### Biaxial strain in the (100) plane needed for a given density in ZnCd6Te6S (Cm)

Which biaxial strain in the (100) plane gives ZnCd6Te6S (Cm) a density of 5.77 g/cm³, to within 0.01 g/cm³? PBEsol runs in VASP settle this. The accessible settings are limited to -0.5, 0, +0.5 and +1 %.

Starting at 0 %, the result is 5.75 g/cm³.

-0.5 % is chosen next, because the value is too low and stretching a crystal usually lowers its density. It gives 5.78 g/cm³.

The target 5.77 g/cm³ is met within the tolerance, and the search ends.